The question here is which of 11 gallium vacancies in crystals that contain arsenic has a defect formation energy of 2.48 eV, within 0.06 eV. The defect formation energy is calculated one candidate at a time with PET-OMat-S in UPET.

From previous calculations, the maximum shift of a host atom is known for all of the candidates. These values are collected in the table.

| candidate | crystal structure | defect | max. shift of a host atom (Å) |
|---|---|---|---|
| Ga6SbAs5 | P3m1 | Ga vacancy (site 2 of 6), cell of 35 atoms | 0.26 |
| Ga4Sb3As | R3m | Ga vacancy (site 3 of 4), cell of 31 atoms | 0.38 |
| Al3GaAs2P2 | Pm | Ga vacancy, cell of 31 atoms | 0.07 |
| Ga6SbAs2P3 | P3m1 | Ga vacancy (next to 1 As and 3 P), cell of 35 atoms | 0.31 |
| GaInSbAs | P3m1 | Ga vacancy (next to 4 As), cell of 31 atoms | 0.42 |
| AlGa2SbAs2 | Imm2 | Ga vacancy (next to 4 As), cell of 29 atoms | 0.22 |
| Ga5InAs5P | P3m1 | Ga vacancy (site 5 of 5), cell of 35 atoms | 2.18 |
| AlGa5As6 | Pm | Ga vacancy (site 1 of 5), cell of 23 atoms | 0.26 |
| AlGa4Sb3As2 | R3m | Ga vacancy (site 1 of 4), cell of 29 atoms | 0.43 |
| Ga6Sb3As2P | Pm | Ga vacancy (site 5 of 6), cell of 23 atoms | 0.27 |
| GaAlAs2 | R3m | Ga vacancy, cell of 27 atoms | 0.17 |

Among gallium vacancies in crystals that contain arsenic, the defect formation energy has mostly been found to decrease as the maximum shift of a host atom becomes larger in earlier results, so this helped decide which candidate to try next.

For the first candidate, the Ga vacancy in Al3GaAs2P2, the calculated defect formation energy is 4.39 eV. Since the result is above the target, a crystal with a larger maximum shift of a host atom is chosen next. This is the Ga vacancy in Ga5InAs5P, whose maximum shift of a host atom is 2.18 Å, and it gives 1.79 eV. The value is too low. The next choice is therefore the Ga vacancy in AlGa4Sb3As2, which has a smaller maximum shift of a host atom of 0.43 Å, and its result is 2.52 eV. This is within the tolerance of the target, so this crystal is the one that was looked for.